Searching crystals that contain cadmium for a target minimum direct gap

The target is a minimum direct gap of 4.21 eV, within 0.20 eV. There are 10 crystals that contain cadmium to choose from. Candidates are calculated one by one, using PBEsol in CP2K. We start from known values. Earlier calculations give the volume per atom of all candidates, listed here.

```
candidate          structure  volume per atom (Å³)
Cd3HgS4                   Cm                  25.3
Ba2CdHgS4             Pmn2_1                  26.9
CsCdF3      cubic perovskite                  18.1
Ba2CdHgO4             Pmn2_1                  17.6
TiCdCu2Te4             I-42m                  28.7
K4CdAsP                  R3m                  36.9
KCdF3       cubic perovskite                  17.2
RbCdF3      cubic perovskite                  17.5
KYCd2Cl8                  Cm                  27.3
KCdP                  P4/nmm                  25.2
```

Among crystals that contain cadmium, a larger volume per atom mostly goes with a smaller minimum direct gap. Earlier results show this. We use it to pick the next candidate.

1. KYCd2Cl8 is calculated first. The result is 3.08 eV.
2. This lies below the target. A smaller volume per atom should help. KCdP is taken next, with a volume per atom of 25.2 Å³. The result is 0.56 eV.
3. KCdP shows the limits of the guide. Its result is further from the target. The volume per atom does not explain everything. The search goes on. Since the last result fell short of the target, KCdF3 was tried next, as its volume per atom of 17.2 Å³ was smaller. It gave 4.56 eV.
4. A straight line through the last two results puts the target at a volume per atom of about 17.9 Å³. Among the crystals left, CsCdF3 comes nearest, at 18.1 Å³. It gives 4.21 eV.

The search ends here. This crystal is the one sought.